For Mg6ZnCdO8 (P2/m), we look for the biaxial strain in the (010) plane that gives a mean nearest-neighbour distance of 2.1239 Å, to within 0.0005 Å. Each run is an r2SCAN calculation in GPAW 26.7.0. We can carry out runs at 0, +0.5, +1 and +1.5 % and at no other settings.

The first run, at 0 %, gives 2.1131 Å.

So far the value is too low. Physics gives a clear hint here: stretching a crystal usually moves its atoms apart. Following that hint, we move to +0.5 % and obtain 2.1168 Å.

By a straight-line estimate from the two latest runs, we need about +1.46 %. The closest setting is +1.5 %, which gives 2.1236 Å.

The search is finished, since this value is close enough to 2.1239 Å. It took three runs.